### A search over the biaxial strain in the (0001) plane for a target volume per atom of HfS2 (CdI2 type)

Using VASP 6.6.1 at the PBE+D3(BJ) level, I search for the biaxial strain in the (0001) plane that brings the volume per atom of HfS2 (CdI2 type) to 22.205 Å³, with a tolerance of 0.070 Å³. For this question I was limited to -2, -1, 0, +1 and +2 %.

A first calculation at 0 % results in 21.511 Å³.

At this point my result was too low. It is known that stretching a crystal usually gives it more volume, so the next setting I chose was +1 %, and it yielded 21.858 Å³.

The last two runs, joined by a straight line, put the target at roughly +2.0 %. At +2 %, the nearest available setting, I find 22.199 Å³.

This matches the target of 22.205 Å³ within the tolerance, so I stopped the search after three runs.